## Al3Co2Ni2 (R-3m): the biaxial strain in the (0001) plane that gives a wanted density

We searched for the biaxial strain in the (0001) plane that brings the density of Al3Co2Ni2 (R-3m) to 5.984 g/cm³ within 0.020 g/cm³, using PET-OMat-S in UPET. We can run at -1.2, 0, +1.2 and +2.4 % and at no other setting.

First result: 6.167 g/cm³, at -1.2 %. With the value too high and given that stretching a crystal usually lowers its density, the search continues at 0 %: 6.055 g/cm³. From a straight line through the last two runs, the estimate is +0.8 %. The run at +1.2 %, nearest to it, gives 5.944 g/cm³. The search ends without a match. The target, 5.984 g/cm³, lies between the results for the neighbouring settings 0 % and +1.2 %, yet both miss it by more than the tolerance. +1.2 % comes closest, at 5.944 g/cm³. Linear interpolation puts the target near +0.8 %.

The runs described above, in sequence:

| strain (%) | density (g/cm³) |
|---|---|
| -1.2 | 6.167 |
| 0 | 6.055 |
| 1.2 | 5.944 |